### Finding the biaxial strain in the (0001) plane that gives AlGa2In2Sb5 (R3m) a target volume per atom

The study seeks the biaxial strain in the (0001) plane at which AlGa2In2Sb5 (R3m) has a volume per atom of 33.02 Å³, within 0.05 Å³. We run PBE in VASP to find it. Runs are available at -0.75, 0, +0.75 and +1.5 % and at no other setting.

At 0 %, the first calculation yields 32.65 Å³.

The value so far is too low. Since stretching a crystal usually gives it more volume, the search moves to +0.75 %, which gives 33.01 Å³.

That meets the target of 33.02 Å³ within the tolerance, and the search stops after two runs.